One at a time, 14 crystals of space group P-4m2 are calculated with r2SCAN in VASP 6.6.1 until one reaches a band gap of 2.218 eV, within 0.100 eV. The mean atomic mass is already known for every candidate:

```
candidate      mean atomic mass (u)
GaBP2                          35.6
WMo3N2                         83.3
Mn3PtC                         74.4
Si7Ge                          33.7
Zn6Te5S                        88.5
SiSnC2                         42.7
HfTiO4                         48.4
In3CuSb2Se2                   101.2
HfTiSe4                        90.4
Si3Sn                          50.7
Li3MgTl4                      107.8
Zr2Hf4SiGeO16                  52.2
HfTiS4                         59.1
Mg3CdO4                        31.2
```

Within crystals of space group P-4m2, earlier results indicate that the band gap is mostly smaller where the mean atomic mass is higher. This guides which candidate comes next.

Candidate one is HfTiS4, at 0.516 eV. Too low, so the search moves to a lower mean atomic mass and takes Mg3CdO4 (31.2 u), which yields 2.245 eV. This crystal fits the target, and no further candidates are needed.